Goal: among 11 crystals that contain strontium, find one with a maximum zone-centre phonon frequency without LO shift of 384.02 cm⁻¹ (tolerance 20.00 cm⁻¹). Each candidate is calculated separately in UPET 0.3.1 at the PET-OMat-S level.

The table below gives the bulk modulus of the candidates as found in earlier calculations.

```
candidate	structure	bulk modulus (GPa)
BaSrMg4Sb4	P2/m	37
SrCaAsCl	Pmmm	36
BaSrZr2O6	Fm-3m	150
Sr2ZrTaO6	P4/mmm	164
Sr3Nb2S7	C2/m	71
SrZnO2	P4/mmm	97
Sr2FeOsO6	Fm-3m	146
SrPd2	cubic Laves	78
Sr2ZnAsP	Cmc2_1	44
SrHfRu2Ge2	Pmn2_1	69
SrYbMg4Sb4	P2/m	42
```

Earlier results for crystals that contain strontium show that those with a higher bulk modulus mostly have a higher maximum zone-centre phonon frequency without LO shift. This guides the choice.

1. Starting with Sr2ZnAsP, the maximum zone-centre phonon frequency without LO shift comes out at 248.39 cm⁻¹.
2. The result lies below the target. The next candidate therefore has a higher bulk modulus: Sr3Nb2S7, at 71 GPa, which gives 387.54 cm⁻¹.

Close enough to 384.02 cm⁻¹, so this crystal is the answer. Stopped after two runs.